## Finding the strain along [11-20] under uniaxial stress that gives ZnS (R3m) a target volume per atom

Runs with PBEsol in SIESTA are used to find the strain along [11-20] under uniaxial stress at which the volume per atom of ZnS (R3m) equals 19.65 Å³ within 0.02 Å³. Calculations are available only at the following settings: 0, +1.2, +2.4 and +3.6 %.

The search begins at +3.6 %, with a result of 19.84 Å³. The value so far is too high. Since stretching a crystal usually gives it more volume, the next run moves to +2.4 %, which gives 19.76 Å³. The linear estimate from the last two runs is about +0.7 %. We take +1.2 %, the nearest setting available, and obtain 19.68 Å³. The direction was right, the step too small. A run at 0 %, further on, gives 19.60 Å³. The search ends without a match. Settings 0 % and +1.2 % are neighbours, and their results enclose the target of 19.65 Å³, yet both miss the tolerance. Closest is +1.2 % at 19.68 Å³. Linear interpolation places the target near +0.7 %.